The biaxial strain in the (001) plane at which NiPtGe2 (Pmc2_1) attains a prescribed density of states near the Fermi level

Calculations with PBE, carried out in GPAW, are used to find the biaxial strain in the (001) plane at which NiPtGe2 (Pmc2_1) has a density of states near the Fermi level of 0.33 states/eV per atom, to within 0.01 states/eV per atom. At settings other than 0, +1.2, +2.4 and +3.6 %, no runs could be done.

The calculation at 0 % serves as a starting point and gives 0.28 states/eV per atom. At the outermost setting the first result falls short of the target. The remaining candidates all lie on one side of it, so +2.4 % follows, with the result 0.34 states/eV per atom.

This lies within the tolerance, and the search ends after two runs. A value of exactly 0.33 states/eV per atom corresponds, by interpolation, to about +2.00 %.